The question is at which thickness of a film with (110) faces the surface energy of CaMgGe (half-Heusler) reaches 0.789 J/m², within 0.001 J/m². Calculations with r2SCAN in the unnamed code provide the answer. Calculations are available only at 4.8, 9.6, 14.4 and 19.2 Å, so the search is confined to these settings.

At 4.8 Å, the initial run yields 0.704 J/m². With the first run placed at one end of the range of settings and its result too low, the remaining candidates all lay on one side, and the following run, at 14.4 Å, gave 0.787 J/m².

Continuing in the same direction, the calculation at 19.2 Å gives 0.789 J/m². This is close enough to the target of 0.789 J/m², and the search ended after three runs.